## Matching a desired maximum zone-centre phonon frequency without LO shift among crystals that contain lead

The task is to pick out, among 12 crystals that contain lead, one with a maximum zone-centre phonon frequency without LO shift of 735.8 cm⁻¹, within 20.0 cm⁻¹. Each candidate is calculated in turn with SevenNet-l3i5 in SevenNet 0.13.0. The table below gathers the mean nearest-neighbour distance of each candidate, taken from earlier calculations.

| candidate | structure | mean nearest-neighbour distance (Å) |
|---|---|---|
| GdAgPb | P6_3/mmc | 3.02 |
| BaHf2PbO6 | P4/mmm | 2.26 |
| SrCdPb2S6 | I-42m | 2.59 |
| KPbCl3 | cubic perovskite | 3.08 |
| MgPb4Te2Se3 | Cm | 2.93 |
| Hf3SnPb2O9 | P4/mmm | 2.24 |
| Zn2Pb2Se3S | Pm | 2.55 |
| SrTi2PbO6 | Amm2 | 2.02 |
| Sr3Ti2PbO9 | P4/mmm | 2.15 |
| TaReSi2Pb2 | C2/m | 2.78 |
| PbTiO3 | cubic perovskite | 2.15 |
| Ti2Pb2N3F3 | Pmmm | 2.17 |

Earlier results for crystals that contain lead offer a useful guide: among them, a larger mean nearest-neighbour distance mostly goes with a lower maximum zone-centre phonon frequency without LO shift. That pattern shapes the choice of which candidate to try.

1. The first candidate is GdAgPb, and its maximum zone-centre phonon frequency without LO shift comes out at 140.9 cm⁻¹.
2. That is too low, so the next candidate should have a smaller mean nearest-neighbour distance: Sr3Ti2PbO9, with 2.15 Å. It gives 726.7 cm⁻¹.

That falls inside the tolerance, so this is the crystal the search set out to find.